The question is at which pressure the density of Ge2BiSb3Te8 (Cm) reaches 7.07 g/cm³, within 0.03 g/cm³. Calculations with PBE in VASP provide the answer. Only the settings 0, 1.5, 3 and 4.5 GPa can be examined, as the runs are restricted to these values.

The search begins at 4.5 GPa, where the value is 7.26 g/cm³. Because pressure raises the density, a result that is too high points to the side of the range where 1.5 GPa lies, and the run at that setting gave 6.88 g/cm³. A linear estimate based on the two most recent runs places the target near 3.0 GPa, so the next calculation is made at 3 GPa, the closest available setting. It yields 7.08 g/cm³. This is close enough to the target of 7.07 g/cm³, and the search ended after three runs.